# Which of the crystals that contain nitrogen has the maximum zone-centre phonon frequency without LO shift we are after?

The task is to find, among 13 crystals that contain nitrogen, a crystal whose maximum zone-centre phonon frequency without LO shift is 387 cm⁻¹ within 50 cm⁻¹. We use PET-OMAD-S in UPET and calculate one candidate after the other.

For each candidate, the mean nearest-neighbour distance is known from earlier calculations, as shown in the table.

```
candidate     structure  mean nearest-neighbour distance (Å)
La2PN              R-3m                                 2.75
W5MoN6             Pmm2                                 2.17
Y3Ga2InN6          P3m1                                 2.09
BaMg2N2            P2/m                                 2.19
Mg4HfSi2SnN8         P1                                 1.91
Sc2AlGa2N5        I-4m2                                 1.98
CaMgC2N4           C2/m                                 1.50
GaBSbN3            P3m1                                 1.80
AlIn2SbN2          P3m1                                 2.18
Li4BN2Cl         P4/mmm                                 1.87
Al4In2Sb5N         P3m1                                 2.51
ZrTiTa2N4          Pmm2                                 2.17
Sc5Ga2N7           C2/m                                 2.18
```

To choose the next candidate, we use a trend seen in earlier results for crystals that contain nitrogen: those with a larger mean nearest-neighbour distance mostly have a lower maximum zone-centre phonon frequency without LO shift.

Our first run is for Mg4HfSi2SnN8, which gives 856 cm⁻¹. The value is too high, so we choose BaMg2N2, which has a larger mean nearest-neighbour distance of 2.19 Å. The calculation gives 650 cm⁻¹. A linear estimate gives a mean nearest-neighbour distance of about 2.55 Å for the target. The nearest remaining candidate is Al4In2Sb5N (2.51 Å), which gives 720 cm⁻¹. The result for Al4In2Sb5N is further off, although the rule of thumb said otherwise. This shows that the mean nearest-neighbour distance does not tell the whole story. We go on. Since we are above the target, we move to a larger mean nearest-neighbour distance and try La2PN, with a mean nearest-neighbour distance of 2.75 Å. This gives 399 cm⁻¹. That is close enough to the target of 387 cm⁻¹, so the search ends with this crystal after four runs.